We asked at which pressure the volume per atom of CuHgAs (P4/nmm) reaches 17.79 Å³, to within 0.06 Å³, and answered this with r2SCAN calculations in the unnamed code. The setting can take only the values 0, 1.5, 3 and 6 GPa, and no other values were available for the calculations.

The first run, at 0 GPa, gives 18.50 Å³. At this point the value is too high. It is known that pressure lowers the volume per atom. Following this, we chose 1.5 GPa, which gives 18.13 Å³.

Fitting a straight line to the last two points gives an estimate of about 2.9 GPa. The next run is at the nearest available setting, 3 GPa, and gives 17.82 Å³. That result lies within the tolerance, so the search stops after three runs.

The following table gives the complete list of runs, kept in the order in which they were done.

```
pressure (GPa)  volume per atom (Å³)
0                              18.50
1.5                            18.13
3                              17.82
```